Target lattice parameter c of B6AsN5 (Cm) via control of pressure

This search determines the pressure that brings the lattice parameter c of B6AsN5 (Cm) to 6.53 Å, within 0.01 Å. Calculations use PET-MAD-S 1.6 and are performed in UPET 0.3.1. Runs are available only at the following settings: 0, 4, 8 and 12 GPa.

Run 1, at 0 GPa: 6.64 Å.

The current result is too high. It is known that pressure usually shortens the lattice parameters. Accordingly, 8 GPa is chosen next. Result: 6.57 Å.

From a linear estimate the target lies at about 12.6 GPa. At 12 GPa, the nearest available setting, the value is 6.53 Å.

The tolerance is met. No further runs are made.